Search among crystals that contain aluminium for a given effective hole mass

Which of these 9 crystals that contain aluminium reaches an effective hole mass of 0.650 mₑ within 0.030 mₑ? Running them in turn with PBEsol in SIESTA 5.4.2.

Each candidate already has a calculated band gap. The values are below.

| candidate | band gap (eV) |
|---|---|
| AlInAu2S4 (P222_1) | 0.75 |
| LuYAl2O6 (P4/mmm) | 2.88 |
| ZrAlAu (half-Heusler) | 0.44 |
| YAlInN3 (P3m1) | 1.48 |
| LuTa2AlSe8 (Cm) | 0.43 |
| Y3AlO6 (Cm) | 3.72 |
| Al4GaInN6 (Cm) | 2.43 |
| Al5As3P2 (R3m) | 1.29 |
| Al4Ga3In3Sb10 (Pm) | 0.31 |

Earlier results on crystals that contain aluminium: band gap and effective hole mass mostly rise together. A larger band gap usually means a larger effective hole mass. This guides which candidate to try.

1. First candidate: LuYAl2O6. Effective hole mass: 0.724 mₑ.
2. Over target, so smaller band gap next. Candidate Al4GaInN6, band gap 2.43 eV. Result: 0.843 mₑ.
3. Al4GaInN6 moved away from the target, against the rule of thumb. So band gap is not all that counts. Search continues. Over target, so smaller band gap next. Candidate YAlInN3, band gap 1.48 eV. Result: 0.652 mₑ.

That matches the target of 0.650 mₑ. This is the crystal we looked for.